Finding the biaxial strain in the (0001) plane that gives TiMn2 (P6_3/mmc) a chosen strain normal to the plane

Using PBE in GPAW 26.7.0, we search for the biaxial strain in the (0001) plane at which the strain normal to the plane of TiMn2 (P6_3/mmc) comes to −1.796 %, allowing a deviation of 0.200 %. The setting must come from the list -2, -1, +1 and +2 %, as these are the only values at which a run is possible.

At −1 %, the starting point, the calculation yields 0.923 %. So far the value is too high. Given that a crystal that is stretched in a plane usually gets thinner across it, the search turns to +1 %, where the calculation yields −0.904 %. The last two runs, joined by a straight line, point to roughly +2.0 %. We choose +2 %, the nearest available setting, and find −1.803 %. The result is close enough to the target of −1.796 %, so no further run is needed.